We searched for the biaxial strain in the (001) plane at which ZnGa2CdCu2S6 (P1) had a density of 4.24 g/cm³, allowing a deviation of 0.01 g/cm³. All runs used HSE06 in the unnamed code. We restricted ourselves to -2.4, -1.2, 0, +1.2 and +2.4 %, because no calculations could be carried out at any other setting.

The first run, at 0 %, gave 4.37 g/cm³. We were too high at this stage. Since stretching a crystal usually lowers its density, we moved to +2.4 %, on the side that should correct this. That run gave 4.23 g/cm³.

That result fell within the tolerance of the target, and we ended the search after two runs. Between the runs, an interpolation gave about +2.23 % as the setting for exactly 4.24 g/cm³.